r2SCAN+D3(BJ) calculations in GPAW 26.7.0 are used to find at which share of Se replaced by Te the band gap of Se (P3_121) equals 0.317 eV, within 0.040 eV. The accessible settings are limited to 0, 33.3, 66.7, 83.3 and 100 %, and no intermediate values can be run.

At 0 %, the first run gives 1.080 eV. With the first run at the end of the available range and its result too high, all remaining candidates lie on one side. 66.7 % is tried next and gives 0.517 eV. From a linear estimate through the last two runs, the target lies near 90 %. The run at 83.3 %, the closest available, gives 0.404 eV. Next, a linear estimate through the last two runs gives about 96 %, so the run is made at 100 %, the nearest available. It gives 0.294 eV. Here the result falls within the tolerance, which concludes the search.